### Matching a required formation energy within a set of crystals of space group P2/c

This record covers a search among 10 crystals of space group P2/c for a formation energy of -3.0519 eV/atom within 0.1000 eV/atom. The formation energy of each candidate was calculated individually, using SevenNet-0 in SevenNet 0.13.0.

The table below records the volume per atom of each candidate, as obtained in earlier calculations.

| candidate | volume per atom (Å³) |
|---|---|
| Hf4CN | 16.41 |
| NbInO4 | 12.64 |
| Na3BiO4 | 13.65 |
| TiSiGe | 15.18 |
| Zr4CN | 17.24 |
| ScTaO4 | 12.00 |
| TaAlO4 | 10.32 |
| ScNbO4 | 12.08 |
| HfTiSi4 | 15.12 |
| Ti4CN | 13.01 |

The candidates were ordered using a trend found in earlier results for crystals of space group P2/c: those with a larger volume per atom mostly had a higher formation energy.

1. HfTiSi4 was calculated first. Its formation energy came out at -0.5699 eV/atom.
2. Too high. The next candidate, TaAlO4, had a smaller volume per atom (10.32 Å³) and gave -2.9550 eV/atom.

The requirement was met, and no further crystals were examined.